We look for a crystal with a volume per atom of 27.82 Å³, give or take 0.50 Å³, among 17 crystals that contain cadmium. Each candidate is calculated in turn with PET-MAD-S 1.6 in UPET 0.3.1.

Each candidate's mean atomic mass is already available and is shown in the table.

\begin{tabular}{lr}
\hline
candidate & mean atomic mass (u) \\
\hline
Na6CdSn2 (C2/m) & 54.20 \\
Al2CdTe4 (I-4) & 96.68 \\
Ba2SrCdSiGe4 (Cm) & 88.14 \\
Zn3Cd3SeS5 (Pmm2) & 64.39 \\
Zn3Cd3Te4S2 (Pm) & 92.32 \\
CdSn2As2 (R-3m) & 99.93 \\
Cd4Se3S (P3m1) & 89.83 \\
Zn3CdTe4 (P-43m) & 102.37 \\
ZnCdHgS3 (Imm2) & 79.09 \\
Mg3Zn3Cd4Hg2S12 (P31m) & 62.69 \\
LiCdAg2 (Heusler) & 83.77 \\
Ga2CdS4 (Ama2) & 54.30 \\
Cd2AsCl (R3m) & 83.80 \\
CdPbTeS (R3m) & 119.82 \\
Cd4TeSe3 (Cm) & 101.77 \\
SrCaCd4Sb4 (C2/m) & 106.44 \\
Cd2HgS3 (I-4m2) & 86.93 \\
\hline
\end{tabular}

Earlier results suggest a useful rule for crystals that contain cadmium: those with a higher mean atomic mass mostly have a larger volume per atom. The search followed this rule. First we calculate ZnCdHgS3 and obtain 23.53 Å³. The result is below the target. We therefore pick Al2CdTe4, whose mean atomic mass is higher at 96.68 u, and obtain 32.92 Å³. A linear estimate from the last two results gives a mean atomic mass of about 87.13 u. The closest remaining candidate is Cd2HgS3, at 86.93 u. It gives 25.65 Å³. A straight-line estimate through the latest two results gives a mean atomic mass of about 89.84 u. Of the candidates not yet calculated, Cd4Se3S lies nearest, at 89.83 u, and yields 27.91 Å³. This is the crystal we were looking for, so the search ends here.